**Tuning the ionisation energy of BN (single layer) by biaxial strain in its plane**

At which biaxial strain in its plane does BN (single layer) have an ionisation energy of 6.56 eV, within 0.01 eV? We answer this question with HSE06@PBE calculations in GPAW. The calculations use crystal structures that we relax beforehand with PBEsol. For this question, the available settings are -1.5, -0.75, 0, +0.75 and +1.5 %, and we cannot compute any values in between.

We begin with a run at 0 %, which gives 6.62 eV. The value lies above the target. Since a single run does not tell us the direction, we try +1.5 % next and obtain 6.68 eV. We fit a straight line to the last two runs and find the target at roughly -1.50 %. Running at -1.5 %, the nearest available setting, gives 6.56 eV. Since the value is within the tolerance, the search ends.